# Identifying crystals that contain bismuth with a target effective electron mass

The aim is to identify, from 13 crystals that contain bismuth, a crystal whose effective electron mass equals 0.972 mₑ with a tolerance of 0.030 mₑ. Candidates are calculated one after another with vdW-DF-C09 in SIESTA. Previously computed values of the band gap are collected for all candidates in the following table.

| candidate | band gap (eV) |
|---|---|
| GeBi2Te2Se2 (R3m) | 0.42 |
| BiSCl (Pnma) | 1.61 |
| Bi4Se3S3 (P2/m) | 0.30 |
| NaBiSe2 (R-3m) | 1.20 |
| AgBiCl4 (C2/m) | 1.44 |
| LiBiSe2 (R-3m) | 0.97 |
| Na2NbBiO6 (R3) | 0.81 |
| InBiTeSe2 (R3m) | 0.31 |
| BiSeS (C2/m) | 0.59 |
| BiSeCl (Pnma) | 1.50 |
| Ge2Bi2Te4S (R3m) | 0.41 |
| ScAlBi2O6 (R3) | 1.71 |
| NaTi2BiO6 (P4/mmm) | 1.98 |

Among crystals that contain bismuth, previous calculations show that a larger band gap generally accompanies a larger effective electron mass. The selection is informed by this correlation. The initial calculation, for NaBiSe2, returns an effective electron mass of 0.170 mₑ. As this falls short of the target, a crystal with a larger band gap is chosen next: ScAlBi2O6, with 1.71 eV, which gives 1.179 mₑ. A linear estimate based on the two latest results gives a band gap of about 1.61 eV. The closest remaining crystal, BiSCl (1.61 eV), yields 0.987 mₑ. The result agrees with 0.972 mₑ within the tolerance, so this crystal is the one sought.